For SrTe (rock salt), we search for the share of Te replaced by Se that brings the Young's modulus to 60.4 GPa. A result within 0.6 GPa counts as a match. The method is PBE, and the program is CP2K. The runs are limited to 0, 25, 50, 75 and 100 %.

We start at 75 %. The result is 64.1 GPa. The value is too high. With only one run, we do not know which direction helps. We try 25 % next and get 58.1 GPa. We draw a straight line through the last two results. It meets the target at about 44 %. So we run at 50 %, the closest available setting, and get 60.7 GPa. This is within the tolerance of the target, so the search ends.